Using MEAM in LAMMPS, runs at several settings of the pressure are made until the lattice parameter c of Fe3Co3Ni2 (Pmmm) lies within 0.0030 Å of 7.1305 Å. Calculations are available only at 0, 2, 4 and 6 GPa.

At 0 GPa, the first run yields 7.1552 Å.

So far the value is too high. The next setting, 4 GPa, is chosen on the side indicated by the fact that pressure usually shortens the lattice parameters, and it gives 7.1103 Å.

Drawing a straight line through the last two results gives about 2.2 GPa for the target. We use 2 GPa, the nearest available setting, and obtain 7.1321 Å.

This meets the target: 2 GPa, with 7.1321 Å.